**Choosing the biaxial strain in the (0001) plane that gives LaTi2BiO6 (R32) a wanted volume per atom**

The task is to find the biaxial strain in the (0001) plane that gives LaTi2BiO6 (R32) a volume per atom of 12.348 Å³. The result may differ from the target by 0.020 Å³. Each run uses r2SCAN in VASP. Calculations are available only at -0.8, 0, +0.8 and +1.6 %.

We begin with a run at 0 %. This gives 12.228 Å³. At this point the value is too low. The relevant fact is that stretching a crystal usually gives it more volume. This points to +1.6 % as the next setting. The run gives 12.386 Å³. Between 0 % and +1.6 % the value crosses the target. The next setting, +0.8 %, lies in that range. It yields 12.296 Å³. The search ends without a match. The target 12.348 Å³ falls between the results of the neighbouring settings +0.8 % and +1.6 %. Neither lies within the tolerance. The best of the two is +1.6 %, at 12.386 Å³. Interpolating linearly, the target would be reached near +1.26 %.